# Which of the crystals that contain chlorine has the wanted minimum direct gap

Which of 10 crystals that contain chlorine has a minimum direct gap of 0.716 eV, within 0.070 eV? The minimum direct gap is calculated for one candidate at a time, with PBE in VASP 6.6.1.

Each candidate has a known formation energy. These values come from earlier calculations and are listed below.

```json
[
  {"candidate": "LiCl", "structure": "NiAs type", "formation energy (eV/atom)": -1.74},
  {"candidate": "Cs2SnPbBr3Cl3", "structure": "Pm", "formation energy (eV/atom)": -1.44},
  {"candidate": "LiAgCl2", "structure": "P3m1", "formation energy (eV/atom)": -1.16},
  {"candidate": "Na2TiCl6", "structure": "Fm-3m", "formation energy (eV/atom)": -1.63},
  {"candidate": "Bi4PClO4", "structure": "C2/m", "formation energy (eV/atom)": -0.92},
  {"candidate": "Cs4TiGeCl12", "structure": "R-3m", "formation energy (eV/atom)": -1.67},
  {"candidate": "Cs2Ge2Br3Cl3", "structure": "P-4m2", "formation energy (eV/atom)": -1.26},
  {"candidate": "Tl3BrCl2", "structure": "P-6m2", "formation energy (eV/atom)": -0.99},
  {"candidate": "Ag3AuCl4", "structure": "P-43m", "formation energy (eV/atom)": -0.32},
  {"candidate": "Rb2TiCl6", "structure": "Fm-3m", "formation energy (eV/atom)": -1.85}
]
```

We can use a trend here. Earlier results for crystals that contain chlorine show that the minimum direct gap is mostly smaller where the formation energy is higher. This points to the next candidate.

First up: Rb2TiCl6, with a minimum direct gap of 2.188 eV. Above target, so the search turns to a higher formation energy. Cs2SnPbBr3Cl3 has −1.44 eV/atom and gives 1.428 eV. Next comes a linear estimate: a formation energy of about −1.06 eV/atom. That points to Tl3BrCl2, whose formation energy is −0.99 eV/atom. It gives 2.209 eV. For Tl3BrCl2, the value went the wrong way. So formation energy alone does not decide the result. We continue. With the value above the target, Ag3AuCl4 is chosen for its higher formation energy of −0.32 eV/atom. It yields 0.729 eV. The result matches 0.716 eV within the tolerance. The search among the crystals stops here.